Finding the biaxial strain in its plane that gives NbSeS (single layer) a set maximum zone-centre phonon frequency without LO shift

Target: a maximum zone-centre phonon frequency without LO shift of 302 cm⁻¹ for NbSeS (single layer), within 2 cm⁻¹. Calculations with GFN1-xTB in tblite 0.8.0 search over biaxial strain in its plane. Runs can be made at 0, +1, +2 and +3 % and at no other settings.

The search starts at 0 % and gets 327 cm⁻¹.

The first run used the extreme setting and gave a value that is too high, so only settings on one side remain. The next is +1 %, which gives 317 cm⁻¹.

Going further in the same direction, to +3 %, gives 298 cm⁻¹.

The target lies between the results at +1 % and +3 %, so +2 % is next. It gives 308 cm⁻¹.

The search ends without a match. The target of 302 cm⁻¹ falls between the results for +2 % and +3 %, both outside tolerance. +3 % comes closest with 298 cm⁻¹, and linear interpolation puts the target at about +2.6 %.